## Search among crystals that contain lutetium for a target formation energy

Which of 8 crystals that contain lutetium has a formation energy of −1.236 eV/atom, within 0.100 eV/atom? I calculated the formation energy with SevenNet-0 in SevenNet, one candidate at a time.

For each candidate, the mean nearest-neighbour distance is already known from earlier calculations. I collect these values in the following table.

```
candidate     structure  mean nearest-neighbour distance (Å)
LuYO3              R-3c                                2.187
LaLu2AlO6            R3                                2.063
LaLuSn6          P4/mmm                                3.309
LuHgSn     half-Heusler                                2.964
LuTiAl2O6        P4/mmm                                1.967
CsLuC2O6           C2/c                                1.561
Lu2CuS4          I4/mmm                                2.402
Lu2Zn17            R-3m                                2.620
```

For crystals that contain lutetium, earlier results indicate that a larger mean nearest-neighbour distance mostly goes with a higher formation energy, and I chose the candidates with this in mind. The first candidate is LuTiAl2O6, and its formation energy comes out as −2.740 eV/atom. Too low, so I looked for a larger mean nearest-neighbour distance and took Lu2Zn17 (2.620 Å). The result is −0.205 eV/atom. The linear estimate from the last two results is a mean nearest-neighbour distance of about 2.354 Å. Among the remaining crystals, Lu2CuS4 with 2.402 Å is nearest, and its result is −1.197 eV/atom. This crystal meets the target of −1.236 eV/atom, and I ended the search here.